At which strain along [001] under uniaxial stress does the mean nearest-neighbour distance of Cs2SrV4O12 (P4/mmm) reach 1.896 Å, within 0.001 Å? Runs with PBEsol in VASP 6.6.1 answer this. The available settings are -3, -1.5, 0, +1.5 and +3 %. No other setting can be run.

At 0 %, the first calculation gives 1.892 Å. It is known that stretching a crystal usually moves its atoms apart. Because the current value is too low, the next run used +1.5 % and obtained 1.894 Å. A linear estimate puts the target at roughly +3.0 %, so the next run is at +3 %, the closest setting. It gives 1.896 Å. This is within the tolerance. The search is complete after three runs.